# Searching crystals of space group Imm2 for a set transverse speed of sound

Which of 12 crystals of space group Imm2 had a transverse speed of sound of 2.13 km/s, within 0.04 km/s? We calculated one candidate after another with Stillinger-Weber in LAMMPS. Values of mean nearest-neighbour distance for all candidates were already available from earlier calculations:

```
candidate	mean nearest-neighbour distance (Å)
Cd4HgSe5	2.62
ZnHg2Te2S	2.60
Zn5Hg2Te6Se	2.62
Cd5Se4S	2.58
CdHg2Te3	2.80
Zn7Se6S	2.43
Hg5TeSe4	2.65
ZnCd2Se3	2.52
Cd2HgS3	2.53
ZnCdHgS3	2.44
Hg7Se6S	2.61
Zn3Cd4S7	2.42
```

We relied on a trend seen earlier for crystals of space group Imm2, where those with a larger mean nearest-neighbour distance mostly had a lower transverse speed of sound.

1. The first candidate was Zn3Cd4S7, with a transverse speed of sound of 2.81 km/s.
2. The result was above the target, so Cd5Se4S came next, at a larger mean nearest-neighbour distance of 2.58 Å. It gave 2.43 km/s.
3. To bring the value down, we picked Cd4HgSe5, with a larger mean nearest-neighbour distance of 2.62 Å, and obtained 2.13 km/s.

That matched the target of 2.13 km/s, so the search stopped after three runs.